# Adjusting strain along [110] under uniaxial stress to reach a target volume per atom in Ti3NbCo8 (P-4m2)

The aim of this series is to determine at which strain along [110] under uniaxial stress the volume per atom of Ti3NbCo8 (P-4m2) reaches 12.38 Å³, within 0.01 Å³. Calculations with PET-OMat-S in UPET are used to answer this. The available settings are limited to -2, -1, 0, +1 and +2 %, and calculations at intermediate values are not possible.

The initial run was made at 0 % and produced 12.33 Å³.

It is established that stretching a crystal usually gives it more volume. Given that the value so far is too low, the next setting to examine is +1 %, and its result is 12.38 Å³. The tolerance is met, and the search is accordingly closed.